At which pressure does the density of states at the Fermi level of Ti2TeSe2S (P3m1) reach 0.471 states/eV per atom, to within 0.002 states/eV per atom? Calculations with r2SCAN+rVV10 in VASP 6.6.1 are used to find out. The calculations use structures that had previously been relaxed with PBE+D3(BJ). Calculations can be run only at the following settings: 0, 2, 4 and 8 GPa.

The first run, at 0 GPa, gives 0.465 states/eV per atom. With the first run already at an end of the range and its value too low, there was just one direction left to go. Moving that way to 4 GPa gave 0.484 states/eV per atom. From the last two runs, a linear estimate places the target near 1.3 GPa. The run at 2 GPa, the nearest available, yields 0.471 states/eV per atom. Since this is close enough to 0.471 states/eV per atom, the search ends at this point.